# Which biaxial strain in the (001) plane gives Cs2ZrI6 (Fm-3m) the wanted strain normal to the plane

For Cs2ZrI6 (Fm-3m), we vary the biaxial strain in the (001) plane and calculate the strain normal to the plane with PET-OMAD-S in UPET 0.3.1 until it meets 1.6 %, within 0.2 %. The available runs cover -1.6, -0.8, +0.8 and +1.6 % and no other settings.

Starting at +1.6 %, the calculation gives -1.5 %. The value so far is too low. Since a crystal that is stretched in a plane usually gets thinner across it, the search moves to -0.8 %, which gives 0.8 %. A straight line through the last two runs reaches the target at about -1.63 %. The nearest available setting is -1.6 %, which gives 1.5 %. That is within the tolerance, which ends the search after three runs.

For reference, the following table lists the runs described above in chronological order.

```
strain (%),normal strain (%)
1.6,-1.5
-0.8,0.8
-1.6,1.5
```